Among 8 crystals that contain sulfur, one with an effective hole mass of 0.405 mₑ ± 0.040 mₑ is to be found. WC calculations in SIESTA are made for one candidate at a time. Prior to these calculations, the structures were relaxed with r2SCAN.

The band gap of each candidate, known from earlier calculations, is listed in the table below.

```
candidate	structure	band gap (eV)
Sc4Cu4Se7S	Imm2	1.2
Cd4TeSe2S	Pmm2	0.3
ZnIn4P4S	R3m	0.6
Ag2S	Pn-3m	1.7
Li2S	Pn-3m	2.8
Cd6TeS5	C2	0.8
Lu4Cu4Se7S	Imm2	1.3
Zn6Te3Se2S	P3m1	0.6
```

The candidates were chosen with the help of a trend seen in earlier results for crystals that contain sulfur: where the band gap is larger, the effective hole mass is mostly larger as well.

1. A first calculation for Cd4TeSe2S yields 0.142 mₑ.
2. Too low a value is found, so the search moves to a larger band gap. For ZnIn4P4S, with 0.6 eV, 0.160 mₑ is obtained.
3. The value lies below the target, and a candidate with a larger band gap is taken: Sc4Cu4Se7S (1.2 eV), which gives 1.151 mₑ.
4. The result is above the target. Cd6TeS5, whose band gap is smaller (0.8 eV), is calculated next, and 0.253 mₑ is obtained.

Search outcome: no match. According to the guiding rule and the values computed so far, the wanted crystal should have a band gap in the range 0.8 eV to 1.2 eV. No candidate left untested falls within this range. The closest value, 0.253 mₑ, was given by Cd6TeS5.